The question addressed here is which biaxial strain in the (110) plane brings the minimum direct gap of AlAgSe2 (I-42d) to 1.599 eV, to within 0.010 eV, and it is answered by a series of SCAN calculations with VASP. The structures used here were not relaxed in the present calculations but had previously been relaxed with PBE. Only the settings -3, -1.5, 0, +1.5 and +3 % are admissible in the runs, which means that the search proceeds over these values alone.

Starting at +1.5 %, we obtain 1.490 eV.

Because the value is too low and the direction of the change is not yet known, a second calculation is carried out at −1.5 %, giving 1.594 eV.

Since this falls inside the tolerance, the search ends, after two runs in total.